The aim is to find the biaxial strain in the (0001) plane at which CaAlSi (P-6m2) has a Fermi velocity of 6.616 ×10⁵ m/s, within 0.008 ×10⁵ m/s. Method: PBE in VASP. Runs are possible only at the following settings: 0, +0.5, +1 and +1.5 %.

Starting at 0 % gives 6.459 ×10⁵ m/s. Starting at the extreme setting left a value that is too low. Every remaining setting lies on one side. The next run uses +1 % and gives 6.562 ×10⁵ m/s.

A straight line through the two latest runs points to about +1.52 %. The run at +1.5 %, closest to it, gives 6.611 ×10⁵ m/s. The result lies within the tolerance, so no further run is needed.